Which biaxial strain in the (11-20) plane brings the band gap of Y2O3 (R-3c) to a set value

Using PBE0@PBE in GPAW, we calculate the band gap of Y2O3 (R-3c) at several values of the biaxial strain in the (11-20) plane until it reaches 6.811 eV, within 0.005 eV. All structures had been relaxed with PBE before the properties were calculated with a different method. Calculations are available only at -2.4, -1.6, -0.8 and 0 %, so the answer has to be chosen from among these settings.

At 0 %, the first run gives a value of 6.871 eV. We started at one end of the available settings, and the value there is too high. Only the settings on the opposite side can help, so the next run uses -0.8 % and yields 6.845 eV. A linear estimate based on the last two runs gives about -1.85 %. The nearest possible setting, -1.6 %, yields 6.810 eV. This is within the tolerance, so the search ends here after three runs.